The question addressed is which pressure brings the band gap of SnPBr (P3m1) to 1.181 eV, within 0.010 eV. Answers are obtained from HSE06@PBE calculations carried out in GPAW. Structural relaxation was carried out beforehand with a different method, r2SCAN+rVV10. Calculations are available only at the following settings: 0, 0.5, 1 and 2 GPa.

The initial setting is 0 GPa. This gives 1.224 eV. The first run lay at the limit of the available settings, and its value is too high. Of the settings left, 1 GPa is taken next. The result is 1.119 eV. The last two results, joined by a straight line, point to about 0.41 GPa. Calculation at the nearest available setting, 0.5 GPa, returns 1.182 eV. This value satisfies the tolerance, and the search therefore ends.

The following table summarises all runs in the sequence in which they were performed.

```json
[
  {"pressure (GPa)": 0, "band gap (eV)": 1.224},
  {"pressure (GPa)": 1, "band gap (eV)": 1.119},
  {"pressure (GPa)": 0.5, "band gap (eV)": 1.182}
]
```